This section searches 10 crystals that contain germanium for a crystal with a mean nearest-neighbour distance of 2.955 Å, to within 0.020 Å. Each candidate in turn is calculated in VASP 6.6.1 with PBEsol. Already available for all candidates is the mean atomic mass, listed in the following table.

```
candidate	mean atomic mass (u)
Ti3Co2PdGe3 (Amm2)	65
Ga4GeO8 (C2/m)	37
Ge3SnO8 (C222)	39
Co2NiGe (Heusler)	62
Co2SiGe (Pmn2_1)	55
HfGeO3 (P4mm)	60
Ge2PbTe3 (Immm)	123
Si4Ge (C2)	37
Co5Ni3SiGe3 (P3m1)	60
Na3Cr3GeO8 (P2/m)	28
```

For crystals that contain germanium, earlier results link a higher mean atomic mass to a larger mean nearest-neighbour distance in most cases. The choice of the next candidate follows this rule.

For Ga4GeO8, the first candidate, the calculation gives 1.856 Å.

Being too low, the value points to a higher mean atomic mass. Accordingly, Ge2PbTe3 (123 u) is calculated next, giving 2.968 Å.

With this result inside the tolerance, the search among the crystals stops here.